This section describes a search for the thickness of a film with (10-10) faces that brings the surface energy of NiCuSb2 (P-3m1) to 0.715 J/m², within 0.008 J/m². All runs use PET-MAD-S 1.6 in UPET. Runs can be carried out at 3.5, 7, 10.5 and 14 Å only.

A first calculation is carried out at 14 Å. It gives 0.782 J/m². At the extreme setting used first, the computed value is too high. The remaining settings lie on a single side, and 7 Å is taken next. It gives 0.717 J/m². As this lies within the tolerance, the search terminates here.